Finding the pressure at which GaCuO2 (R-3m) reaches a set density

The task is to find the pressure at which GaCuO2 (R-3m) has a density of 6.24 g/cm³, within 0.02 g/cm³. The runs use vdW-DF-cx in SIESTA 5.4.2. Results can be obtained for 0, 2.5, 5 and 10 GPa, and for no other settings.

The first run, at 5 GPa, gives 6.33 g/cm³.
The value so far is too high. Since pressure raises the density, the next setting is 2.5 GPa, which gives 6.23 g/cm³.
That result is close enough to the target of 6.24 g/cm³, and the search stops after two runs.
By interpolation, the setting for exactly 6.24 g/cm³ is about 2.75 GPa.